Which of 9 films with (100) faces that contain oxygen had an ionisation energy of 8.120 eV, within 0.100 eV? To find out, we calculated the ionisation energy of one candidate at a time, using HSE06 in the unnamed code. The mean nearest-neighbour distance of each candidate was already known from earlier calculations. We listed these values in the table below.

| candidate | crystal structure | film | mean nearest-neighbour distance (Å) |
|---|---|---|---|
| BiVO4(100) | I4_1/amd | 11.0 Å | 1.79 |
| Bi2SO2(100) | Pnnm | 5.7 Å | 2.26 |
| Ga2O3(100) | Pbcn | 7.4 Å | 1.89 |
| Sr2ZnCu2S2O2(100) | I4/mmm | 6.0 Å | 2.24 |
| Ca2SnO4(100) | Pbam | 14.3 Å | 2.13 |
| Ba2Cu2O3(100) | C2/m | 19.4 Å | 1.99 |
| ZnGeO3(100) | Pnma | 5.1 Å | 1.85 |
| ScHfTaO6(100) | P4_2nm | 7.2 Å | 1.95 |
| Ba2ZrO4(100) | I4/mmm | 4.2 Å | 2.18 |

Among films with (100) faces that contain oxygen, a larger mean nearest-neighbour distance had mostly gone together with a lower ionisation energy in earlier results. This pattern helped us decide which candidate to try. We started with Sr2ZnCu2S2O2(100). Its ionisation energy was 4.456 eV. The result was below the target. We therefore picked ZnGeO3(100), with a smaller mean nearest-neighbour distance of 1.85 Å, and got 7.308 eV. We were below the target. Following the rule of thumb, we tried BiVO4(100), whose mean nearest-neighbour distance of 1.79 Å is smaller. The result was 8.183 eV. This crystal met the target of 8.120 eV within the tolerance, so we stopped.